## Finding the share of In replaced by Al at which MgIn2S4 (spinel) reaches a wanted formation energy

Problem: at which share of In replaced by Al does the formation energy of MgIn2S4 (spinel) reach -0.90 eV/atom, within 0.02 eV/atom? I answer this with PBE calculations in the unnamed code. Runs are only possible at 0, 25, 50, 75 and 100 %.

A first run at 0 % yields -0.83 eV/atom. Starting from the extreme setting gave a value that is too high, so I move inward to 50 %. The result is -0.99 eV/atom. A straight line through the last two runs reaches the target at about 22 %. The nearest available setting is 25 %, which gives -0.90 eV/atom. This satisfies the tolerance, so no further run is needed.